Crystals that contain aluminium: crystal with a given effective electron mass

Task: among 12 crystals that contain aluminium, find one with an effective electron mass of 0.553 mₑ (tolerance 0.020 mₑ). Method: PBE+D3(BJ), in CP2K 2026.2, one candidate per run. The geometries used here come from a relaxation with PBEsol. For each candidate, the band gap is already available from earlier calculations:

```
candidate,band gap (eV)
AlGaF6 (P4/mmm),5.204
AlGaInN3 (P3m1),0.800
Mg2Al3GaO8 (Cm),3.409
AlGaInP3 (Cm),1.596
Al8AsP7 (P3m1),1.917
Al2Ga3InAs6 (P31m),0.457
Al5As2P3 (R3m),1.407
AlGa3F12 (Im-3m),4.508
Al3GaF12 (Im-3m),6.126
Al3GaO6 (R3),4.794
AlB2N3 (I-4m2),3.196
AlGaB2N4 (Cm),4.015
```

Earlier results for crystals that contain aluminium show that those with a larger band gap mostly have a larger effective electron mass. This guides the choice among the candidates.

1. Run 1, Al3GaO6: 0.378 mₑ.
2. Too low. Next candidate, larger in band gap: Al3GaF12 (6.126 eV), with 0.617 mₑ.
3. The last two results, joined by a straight line, place the target near a band gap of 5.769 eV. AlGaF6, with 5.204 eV, comes nearest and gives 0.547 mₑ.

AlGaF6 meets the target with 0.547 mₑ, after three runs.